Which pressure sets the density of PdTe2 (CdI2 type) to a given value

For PdTe2 (CdI2 type), I searched for the pressure that gives a density of 8.72 g/cm³ within 0.02 g/cm³, using PBEsol in the unnamed plane-wave code. The setting can only take the values 0, 1, 2 and 3 GPa.

I began at 0 GPa and got 8.37 g/cm³.

Current result: too low. Pressure raises the density, so the correction points one way, and 2 GPa is the next run. It gives 8.61 g/cm³.

From a linear estimate the target lies at about 2.9 GPa, so next is 3 GPa, the closest available. It gives 8.71 g/cm³.

That is within the tolerance of the target, so the search stops here after three runs.